# Which of the crystals that contain zirconium reaches the wanted Young's modulus

Among 12 crystals that contain zirconium, the one with a Young's modulus of 50 GPa, within 10 GPa, was sought by calculating one candidate after another with MACE-MPA-0 in MACE. Known from earlier work, the volume per atom of each candidate appears in the table below.

```
candidate              volume per atom (Å³)
Zr3NbWMoN6 (Cm)                       11.56
ZrHfN2 (C2/m)                         11.95
BaSrZrSnO6 (P4_2/mmc)                 14.68
Zr2NbMoC4 (C2/m)                      11.89
ZrCoO3 (R-3)                          12.08
Zr2HfCN2 (I4mm)                       12.23
Zr4Nb2CN5 (P-3m1)                     11.80
ZrSi2SnO8 (Pm)                        10.40
SrCaZr2O6 (Pmm2)                      14.90
ZrHfTi2Si4 (Pm)                       16.16
ZrVSe4 (Pc)                           21.66
Ba2ZrPbO6 (Fm-3m)                     15.91
```

Since earlier results for crystals that contain zirconium mostly pair a larger volume per atom with a lower Young's modulus, candidates were chosen with this in mind. Starting with ZrHfN2, the calculation yields 335 GPa. Since the result lies above the target, the next candidate has a larger volume per atom. It is ZrVSe4, at 21.66 Å³, and it gives 49 GPa. This is the crystal that was sought, and the search ends here.